Find one of 9 crystals that contain antimony whose density is 6.3 g/cm³, within 0.1 g/cm³. You compute the candidates one after another using rev-vdW-DF2 in Quantum ESPRESSO 7.5. The table gives the mean atomic mass, already known, for every candidate.

| candidate | structure | mean atomic mass (u) |
|---|---|---|
| ScGe2SbTe5 | P3m1 | 105.6 |
| InGe2SbTe5 | P3m1 | 113.3 |
| Sc2GeSb2Te7 | P-3m1 | 108.3 |
| V3Sb | Pm-3n | 68.6 |
| Bi2Sb2TeSe2S3 | Pm | 104.3 |
| Al4In2SbN5 | P3m1 | 44.1 |
| NbSbI | P-6m2 | 113.9 |
| Bi4Sb2Se3 | P-3m1 | 146.3 |
| AuPb2SbTe5 | P3m1 | 152.3 |

Among crystals that contain antimony, those with a higher mean atomic mass mostly have a higher density in earlier results, and this guides our choice.

First you compute Bi4Sb2Se3 and get 8.0 g/cm³. That is too high, so the next candidate has a lower mean atomic mass: Bi2Sb2TeSe2S3, with 104.3 u. It gives 6.3 g/cm³. That matches the target of 6.3 g/cm³, and the search ends after two runs.